The share of Si replaced by Sn at which Si3Ge3N8 (Pm) attains a formation energy of −0.26 eV/atom, within 0.04 eV/atom, is sought through calculations with PBE in ABINIT 10.8.3. The runs are restricted to 0, 33.3, 66.7 and 100 %.

At 100 % the result is 0.19 eV/atom. A value above the target at the outermost setting leaves settings on one side only. The next, 33.3 %, yields −0.28 eV/atom.

The target of −0.26 eV/atom is thus met within the tolerance. Interpolation between the runs places the exact value of −0.26 eV/atom at about 36.1 %.